# A screen of crystals of space group Imm2 that contain phosphorus for a chosen bulk modulus

Among 11 crystals of space group Imm2 that contain phosphorus, we searched for one with a bulk modulus of 86 GPa, within 6 GPa, calculating the bulk modulus with SevenNet-l3i5 in SevenNet 0.13.0 for one candidate at a time.

Values of the formation energy from earlier calculations were available for all candidates and are given below.

| candidate | formation energy (eV/atom) |
|---|---|
| Al2Ga2InP5 | −0.4662 |
| TiMoP2 | −0.9666 |
| In3As2P | −0.2408 |
| Ga5AsP4 | −0.4041 |
| TaNb5As2P4 | −0.8744 |
| In5Sb2As2P | −0.1802 |
| TaNbP2 | −0.9734 |
| Al5AsP4 | −0.6174 |
| In8Sb6AsP | −0.1335 |
| AlGa2P2N | −0.4319 |
| TaNbAsP | −0.7978 |

The selection relied on a trend observed earlier for crystals of space group Imm2 that contain phosphorus: where the formation energy was higher, the bulk modulus was mostly lower.

We began with TiMoP2, which gave 165 GPa.

Since the value exceeded the target, the next candidate was chosen with a higher formation energy. The calculation for Al5AsP4 (−0.6174 eV/atom) yielded 83 GPa.

The search among crystals ended here, as this candidate matched the target within the tolerance.